We want to find the biaxial strain in the (001) plane at which AlB3PN3 (Cm) has a band gap of 0.561 eV, within 0.030 eV. The runs are done with GFN1-xTB in tblite 0.8.0. Keep in mind that calculations are available only at 0, +1, +2 and +3 %, so the answer has to be one of these settings.

The first run, at 0 %, gives 0.385 eV. A value that is too low at an extreme setting leaves only one direction open. Accordingly, +1 % was examined next, and it gave 0.565 eV. This is within the tolerance, so the search stops here.